### Finding a crystal with a given maximum zone-centre phonon frequency without LO shift among crystals of space group I-4

Using MACE 0.3.16 with MACE-MPA-0, the maximum zone-centre phonon frequency without LO shift was computed candidate by candidate to find which of 13 crystals of space group I-4 comes to 221.3 cm⁻¹ within 30.0 cm⁻¹. The volume per atom of each candidate, known from earlier calculations, is listed in the following table.

| candidate | volume per atom (Å³) |
|---|---|
| LiAgB2O4 | 8.86 |
| HfGe2SnO8 | 10.64 |
| BeSO4 | 12.37 |
| SrCaTiPbO6 | 13.33 |
| MgHgSn2As4 | 29.06 |
| HfZnCu2Se4 | 23.68 |
| YHf2TaO8 | 11.86 |
| ZnAlGaSe4 | 25.15 |
| Si4SnC5 | 11.52 |
| BiAsO4 | 23.40 |
| Ta5Nb5Si6 | 15.98 |
| Ga4InSb5 | 30.98 |
| Tl2CuAgS4 | 24.56 |

Since, for crystals of space group I-4, a larger volume per atom has mostly been found together with a lower maximum zone-centre phonon frequency without LO shift, this trend served as a guide for the choice.

1. The first candidate is YHf2TaO8, with a calculated maximum zone-centre phonon frequency without LO shift of 781.5 cm⁻¹.
2. Too high. A crystal with a larger volume per atom is chosen, ZnAlGaSe4 (25.15 Å³), and gives 336.6 cm⁻¹.
3. A linear estimate from the last two results places the target near a volume per atom of 28.59 Å³, so MgHgSn2As4, at 29.06 Å³ the closest among those left, is calculated next. It yields 274.8 cm⁻¹.
4. The value lies above the target. The search therefore moves to Ga4InSb5, whose volume per atom of 30.98 Å³ is larger, and obtains 198.5 cm⁻¹.

The search thus ends with this crystal, which meets the target within the tolerance.